# A search over the biaxial strain in the (0001) plane for a given mean nearest-neighbour distance of WMoTeS3 (P3m1)

The exercise asked at which biaxial strain in the (0001) plane the mean nearest-neighbour distance of WMoTeS3 (P3m1) reached 2.457 Å, within 0.001 Å. Calculations with PBE+D3(BJ) in VASP 6.6.1 were used to answer it. Only -0.8, 0, +0.8 and +1.6 % were open to calculation, so the answer had to be chosen from among these values.

A first run was made at +0.8 %. It gave 2.468 Å.

The result so far was too high. Since stretching a crystal usually moves its atoms apart, the next run used -0.8 %, which gave 2.457 Å. The value was within the tolerance of the target, which ended the search.